## Finding the strain along [100] under uniaxial stress that gives PdPtSi (Amm2) a chosen volume per atom

At which strain along [100] under uniaxial stress does the volume per atom of PdPtSi (Amm2) reach 14.133 Å³, within 0.006 Å³? Calculations with PBEsol in GPAW answer this. The search is limited to the settings -1.5, 0, +1.5 and +3 %, since runs are possible there and nowhere else.

The first run, at +1.5 %, gives 14.171 Å³. So far the result is too high. It is known that stretching a crystal usually gives it more volume. This points to 0 % as the next setting, which gives 14.133 Å³. This is within the tolerance. The search is complete.